**Matching a wanted effective hole mass among crystals that contain indium**

Which of 13 crystals that contain indium has an effective hole mass of 1.54 mₑ, within 0.03 mₑ? We calculate the effective hole mass for one candidate at a time, with PBE in VASP. For each candidate, the band gap from earlier calculations is listed below.

```
candidate      structure  band gap (eV)
Y2Sc3In2N7          Imm2           0.98
Al2In3BN6           P31m           0.78
Sc2Ga2InN5          R-3m           0.96
Al6GaInB4As12         P1           0.46
Al2Ga2InAsP4          Cm           1.48
Ga3In2AsP4          Imm2           0.64
Al3GaInAs5           R3m           0.33
Al2GaIn5As2P6         Cm           0.41
Cs4In3TlI8         P-3m1           2.42
LiInBr2           P4/mmm           1.21
Al2InSb2As            Cm           0.38
Al4GaInAs4P2        Pmm2           1.34
Al2GaIn3P6            P1           1.29
```

Earlier results for crystals that contain indium show that those with a larger band gap mostly have a larger effective hole mass. This guides the choice.

We start with Al4GaInAs4P2. Its effective hole mass comes out as 0.22 mₑ. Below target. The next candidate, Cs4In3TlI8, has a larger band gap of 2.42 eV and gives 1.55 mₑ. The target of 1.54 mₑ is met, and the search ends with this crystal.